The pressure at which Zr2Si3Sn2C3 (P3m1) reaches a set lattice parameter a

Runs with PET-OMAD-S in UPET 0.3.1 are used to find the pressure at which Zr2Si3Sn2C3 (P3m1) reaches a lattice parameter a of 3.139 Å. A deviation of up to 0.003 Å is accepted. Calculations are available only at 0, 2, 4 and 6 GPa.

The search starts at 0 GPa. The result is 3.177 Å.

A result that is too high calls for a change of setting. The change is chosen because pressure usually shortens the lattice parameters. 2 GPa is taken next. It yields 3.158 Å.

A straight line through the last two runs reaches the target at about 4.0 GPa. The nearest available setting is 4 GPa. It gives 3.140 Å.

The tolerance is met. The search took three runs in total.